Among 14 crystals that contain calcium, one is sought whose mean nearest-neighbour distance equals 2.1558 Å to within 0.0300 Å. Candidates are calculated one by one with PBE in VASP. Known values of mean atomic mass for the candidates are listed below.

| candidate | mean atomic mass (u) |
|---|---|
| CaBi2O4 (Cmcm) | 75 |
| CaCr2S4 (spinel) | 39 |
| Sr2CaWO6 (Fm-3m) | 50 |
| Ca2TaSbO6 (I4/m) | 48 |
| CaMn4Cu3O12 (Im-3) | 32 |
| Ca2Sn2Pb3Sb (P-4m2) | 133 |
| Ca2InAuO4 (P4/mmm) | 57 |
| Ca2OsH6 (Fm-3m) | 31 |
| Ca2Li2SbAs (P4mm) | 48 |
| Ca3Cu2Cl2O4 (I4/mmm) | 35 |
| CaBi2O4 (Imma) | 75 |
| CaMnN2 (P6_3/mmc) | 31 |
| CaEuAl8 (Cmmm) | 41 |
| CaV4CuO12 (P-1) | 28 |

The choice is guided by earlier results for crystals that contain calcium. In these, a higher mean atomic mass mostly accompanies a larger mean nearest-neighbour distance.

1. The calculation for CaBi2O4 (Cmcm), the first candidate, yields 2.3665 Å.
2. This is too high, so a crystal with a lower mean atomic mass is next: Ca2InAuO4, with 57 u. It gives 2.2670 Å.
3. Since the value is too high, the search moves to a lower mean atomic mass. Sr2CaWO6, with 50 u, gives 2.1673 Å.

The result matches the target of 2.1558 Å within the tolerance. This crystal is the one looked for.